### Searching crystals of space group Cmc2_1 that contain carbon for a given band gap

The task: find, among 8 crystals of space group Cmc2_1 that contain carbon, a crystal whose band gap is 2.2 eV within 0.1 eV. We run PBEsol in VASP, one candidate at a time. Earlier calculations provide the volume per atom for every candidate, listed in the following table.

| candidate | volume per atom (Å³) |
|---|---|
| GeSn3C2 | 19.20 |
| Al4CO4 | 12.48 |
| GePb3C2 | 21.79 |
| SiSn2C3 | 13.78 |
| Si2SnC3 | 11.92 |
| Ga4CO4 | 13.63 |
| TiSi2C3 | 11.08 |
| In4CO4 | 18.47 |

Earlier results for crystals of space group Cmc2_1 that contain carbon show that those with a larger volume per atom mostly have a smaller band gap. We use this to choose the next candidate. For Si2SnC3, the first candidate, the band gap is 2.4 eV. Too high. We move to a larger volume per atom and take Al4CO4, with 12.48 Å³, which gives 3.8 eV. Against the rule of thumb, Al4CO4 landed further from the target. The volume per atom clearly is not the whole story, so we keep going. Since that is too high, we choose In4CO4, with a larger volume per atom of 18.47 Å³, and obtain 1.1 eV. Too low, which points to a smaller volume per atom. SiSn2C3, at 13.78 Å³, gives 2.2 eV. The search stops with this crystal, since it is the one we were looking for.